A wanted Young's modulus among crystals that contain tin

Goal: a Young's modulus of 332 GPa, with a tolerance of 10 GPa. Candidates: 13 crystals that contain tin. Method: PBEsol in VASP, one crystal per run. For each candidate, earlier calculations have already given the mean nearest-neighbour distance:

```
candidate      structure  mean nearest-neighbour distance (Å)
SnPb3Te4            Cmmm                                 3.19
SnPb2S3            P-3m1                                 2.91
HfZn2SnO6             R3                                 2.00
Sc3SnB             Pm-3m                                 2.49
GeSn2N4           P2_1/m                                 1.92
Be2SiSnSb2As2         P1                                 2.36
Si2GeSnO8             P2                                 1.80
SrSn3Te4           Pm-3m                                 3.19
ZrSi3GeSnN8          R3m                                 1.91
BaCaSn2O6          Fm-3m                                 2.21
BaSnTe2             R-3m                                 3.27
SiSn           NiAs type                                 2.81
Ba2SnPbO6          Fm-3m                                 2.25
```

For crystals that contain tin, a larger mean nearest-neighbour distance has mostly come with a lower Young's modulus in earlier results, and the choice uses this.

To begin, SrSn3Te4 was calculated. It gives 60 GPa. The last result is below the target, so the search moves to a smaller mean nearest-neighbour distance. ZrSi3GeSnN8, with 1.91 Å, gives 318 GPa. Joining the last two results by a straight line points to a mean nearest-neighbour distance of roughly 1.84 Å. Si2GeSnO8 lies nearest with 1.80 Å and yields 335 GPa. That matches 332 GPa within the tolerance, so this is the crystal.